Question: which of 8 sheets that contain nitrogen has an electron affinity of 4.2 eV, within 0.1 eV? The electron affinity is calculated for one candidate at a time with LDA in CP2K 2026.2.

Earlier calculations give the mean nearest-neighbour distance for every candidate, as listed below.

| candidate | form | mean nearest-neighbour distance (Å) |
|---|---|---|
| Al3BN4 | single layer | 1.61 |
| B4P3N | single layer | 1.63 |
| Ga3As2N | single layer | 2.00 |
| AlBN2 | single layer | 1.52 |
| ZrNCl | 3 layers | 2.31 |
| BiSbN2F2 | 2 layers | 2.09 |
| B2SbN | single layer | 1.64 |
| FeTe2C2N2 | single layer | 1.51 |

Earlier results for sheets that contain nitrogen show that those with a larger mean nearest-neighbour distance mostly have a larger electron affinity. This guides the choice of candidates.

Run 1: Ga3As2N, with 4.6 eV. With the result too high, the search moves to B2SbN, whose mean nearest-neighbour distance is 1.64 Å, a smaller value. It yields 4.5 eV. The value is above target. A smaller mean nearest-neighbour distance should help, so Al3BN4 (mean nearest-neighbour distance 1.61 Å) was run next and gives 2.2 eV. Next, B4P3N, picked for its larger mean nearest-neighbour distance of 1.63 Å because the last value was too low. It returns 4.1 eV. This is the crystal the search was looking for, so it ends here.